Screening crystals of space group I-4m2 for a target maximum zone-centre phonon frequency without LO shift

Target: a maximum zone-centre phonon frequency without LO shift of 819.8 cm⁻¹, within 20.0 cm⁻¹, among 16 crystals of space group I-4m2. Calculations run one candidate at a time, with PBEsol in VASP 6.6.1.

Each candidate and its bulk modulus, computed earlier:

```
candidate,bulk modulus (GPa)
Ga3AsN2,126.75
Ga2InP3,77.91
TiSi2C3,199.36
In3As2N,71.99
MgZn4O5,140.03
Al3PN2,146.50
Al2GaAs3,71.30
ZrSiO4,201.65
In5SbAs4,52.54
Si2SnC3,188.97
MgCd2Te3,39.67
HfNiRuSi2,203.97
Al2GaAs2P,76.06
NbAlO4,184.95
TiNbAl2,135.95
TiBN2Cl,149.29
```

Earlier results for crystals of space group I-4m2 show that those with a higher bulk modulus mostly have a higher maximum zone-centre phonon frequency without LO shift. This guides the choice.

First candidate: Si2SnC3, with a maximum zone-centre phonon frequency without LO shift of 793.3 cm⁻¹. To raise the result, the next crystal has a higher bulk modulus: TiSi2C3, at 199.36 GPa. Its calculation gives 820.0 cm⁻¹. Close enough to 819.8 cm⁻¹, so this crystal is the one looked for.